At which biaxial strain in the (0001) plane does the band gap of MgMoN2 (P6_3/mmc) come to 0.554 eV, within 0.030 eV? This is determined here with LDA calculations carried out in GPAW 26.7.0. Structural relaxation had been carried out with PBEsol before the properties were calculated. Runs can be carried out only at -2, -1, 0, +1 and +2 %, so the answer has to be found among these settings.

As a starting point, a run at 0 % yields 0.723 eV. Because the result is too high and a single run cannot reveal the direction to take, a further calculation follows at +2 %. It gives 0.368 eV. A linear estimate from the last two points puts the target at roughly +1.0 %. The next run is therefore made at +1 %, the nearest available setting, and gives 0.536 eV. This is within the tolerance, and the search ends here after three runs.